Task: pick out, from 10 crystals of space group P4/mmm, one with a volume per atom of 14.39 Å³ (within 0.30 Å³). The volume per atom comes from SevenNet-l3i5 runs in SevenNet, one crystal per run.

For each candidate we already have the mean atomic mass:

| candidate | mean atomic mass (u) |
|---|---|
| ScAlN2 | 24.99 |
| CrW3O12 | 49.72 |
| NaEuCd2 | 99.94 |
| ZrVN2 | 42.55 |
| BaTi2SnO6 | 44.78 |
| HfTaNi2 | 119.21 |
| TiNbC2 | 41.20 |
| Mg4GeC | 30.31 |
| Al4Co3Pt | 59.98 |
| Sr2RuPbO6 | 57.95 |

In crystals of space group P4/mmm, mean atomic mass and volume per atom mostly move together. Those with a higher mean atomic mass tend to have a larger volume per atom. We choose with this in mind.

Our first choice is BaTi2SnO6. The calculation gives 12.78 Å³. That is too low. So we pick a crystal with a higher mean atomic mass: CrW3O12, whose mean atomic mass is 49.72 u. It gives 14.09 Å³. That matches 14.39 Å³. The search ends after two runs.